Target: a lattice parameter c of 20.6104 Å ± 0.0900 Å for HC5SIO (P2_1/c). The setting varied is pressure, and each run is an HSE06+D3(BJ) calculation in the unnamed code. The available settings are limited to 0, 1.5, 3, 4.5 and 6 GPa.

Run 1 is at 0 GPa and gives 21.4379 Å. The current value is too high, and pressure usually shortens the lattice parameters. The search therefore continued with 1.5 GPa, which produced 20.6554 Å. This is within the tolerance of the target, so the search ends here.